Using PBEsol in VASP, the electron affinity was calculated for one candidate at a time, to find which of 10 films that contain arsenic reaches 3.90 eV, within 0.03 eV.

For reference, here is the band gap of every candidate, taken from previous calculations.

| candidate | crystal structure | film | band gap (eV) |
|---|---|---|---|
| CdAs(010) | Pbca | 3.9 Å | 0.835 |
| Ga2BiAs(11-20) | R3m | 8.5 Å | 0.515 |
| AlInSbAs(11-20) | P3m1 | 8.7 Å | 1.180 |
| Si2As2O(010) | Cmc2_1 | 6.3 Å | 1.018 |
| Ga3As2P(11-20) | P3m1 | 5.9 Å | 0.195 |
| Al3Ga2SbAs4(11-20) | R3m | 4.1 Å | 1.598 |
| SrZn2SbAs(11-20) | P3m1 | 4.3 Å | 1.409 |
| In4As2PN(11-20) | R3m | 10.2 Å | 0.396 |
| Ga3Sb2As(100) | Imm2 | 8.4 Å | 0.679 |
| Al3In2AsP4(100) | Imm2 | 8.0 Å | 1.315 |

Within films that contain arsenic, the band gap and the electron affinity have mostly moved in opposite directions in earlier results: a larger band gap, a smaller electron affinity. That helps decide where to look.

Starting with Ga3As2P(11-20), the calculated electron affinity is 4.94 eV.

Above the target, so the search turns to a larger band gap. For Si2As2O(010), with a band gap of 1.018 eV, the result is 4.10 eV.

A straight-line estimate through the last two results lands at a band gap of about 1.214 eV. Since AlInSbAs(11-20), at 1.180 eV, is closest among the rest, it was run next and gave 3.90 eV.

So this is the crystal we were after, and no further candidates need checking.